The task was to find the pressure at which the volume per atom of CdCu2SnO4 (I4mm) reached 11.07 Å³, within 0.08 Å³. This was determined with rev-vdW-DF2 calculations in VASP. Only the settings 0, 5, 10 and 15 GPa were available for runs.

A first calculation at 0 GPa returned 12.67 Å³. It was known that pressure lowers the volume per atom. As the current value was too high, the search moved to 5 GPa, which gave 11.94 Å³. By linear estimate from the two latest runs, the target lay near 11.0 GPa. The next run used 10 GPa and gave 11.45 Å³. A straight-line estimate through the last two results gave roughly 13.9 GPa. Rounded to the nearest available setting, 15 GPa, this yielded 11.08 Å³. The result met the target of 11.07 Å³ within the tolerance, so no further runs were made.